We sought the biaxial strain in the (001) plane at which the in-plane stress of Si3Ge4Sn (P-43m) reached 1.9 GPa to within 0.2 GPa, using GFN1-xTB calculations in tblite 0.8.0. The search was limited to the settings for which runs were possible, namely -2, -1, +1 and +2 %.

Starting at +1 %, we obtained 1.0 GPa.

+2 % came next and gave 1.9 GPa. It was chosen because the value had been too low and more stretching needs more tensile stress. The value was within the tolerance, which ended the search.